Which of 10 crystals of space group Amm2 has a band gap of 1.70 eV, within 0.07 eV? The band gap is calculated for one candidate at a time with r2SCAN+rVV10 in the unnamed code. The calculations use structures relaxed earlier with PBE.

The candidates, with their known mean atomic mass:

```json
[
  {"candidate": "Co9Cu", "mean atomic mass (u)": 59},
  {"candidate": "PtRu3Si2Ge2", "mean atomic mass (u)": 87},
  {"candidate": "PtIr3Si2Ge2", "mean atomic mass (u)": 122},
  {"candidate": "Na12CuAgAu2O8", "mean atomic mass (u)": 40},
  {"candidate": "TiCo2WO8", "mean atomic mass (u)": 40},
  {"candidate": "ZrCo2WO8", "mean atomic mass (u)": 43},
  {"candidate": "HfCo2WO8", "mean atomic mass (u)": 51},
  {"candidate": "Pd3PtSi2Ge2", "mean atomic mass (u)": 89},
  {"candidate": "Be3CdO4", "mean atomic mass (u)": 25},
  {"candidate": "Ni3PtSi2Ge2", "mean atomic mass (u)": 72}
]
```

In earlier results for crystals of space group Amm2, those with a higher mean atomic mass mostly showed a smaller band gap. Candidates are chosen with this in mind. The first calculation, of Pd3PtSi2Ge2, yields 0.00 eV. Since the value is too low, Na12CuAgAu2O8 follows, with its lower mean atomic mass of 40 u. The result is 1.71 eV. It is thus the crystal sought, found after two runs.